## Crystals of four elements: selection by mean nearest-neighbour distance

The 11 crystals of four elements considered here are calculated one at a time with MS0 in VASP 6.6.1, until one gives a mean nearest-neighbour distance of 2.2931 Å within 0.0300 Å. The mean atomic mass of each candidate is already known and is listed below.

| candidate | structure | mean atomic mass (u) |
|---|---|---|
| InCd2AgSe4 | I-42m | 95.42 |
| Ba2ZrPbO6 | Fm-3m | 66.91 |
| Ga2In2AsP3 | R3m | 67.12 |
| CaZrPI | R3m | 72.29 |
| TlAgHg2Te4 | I-42m | 152.98 |
| HfGeN2O | I4mm | 59.03 |
| Al3SbAsP | Imm2 | 51.43 |
| Ba2InBiO6 | Fm-3m | 69.45 |
| SiSnPb2P4 | I-4 | 85.64 |
| Ga2In2Sb3As | R3m | 101.16 |
| HfTiN2O | I4mm | 54.07 |

For crystals of four elements, earlier calculations indicate that the mean nearest-neighbour distance is mostly larger where the mean atomic mass is higher. The selection of candidates follows this trend.

Starting with Ga2In2Sb3As, one obtains 2.6607 Å.

The value lies above the target, so Ba2ZrPbO6, whose mean atomic mass of 66.91 u is lower, is calculated next, giving 2.2766 Å.

With 2.2766 Å, Ba2ZrPbO6 satisfies the target of 2.2931 Å, after two runs.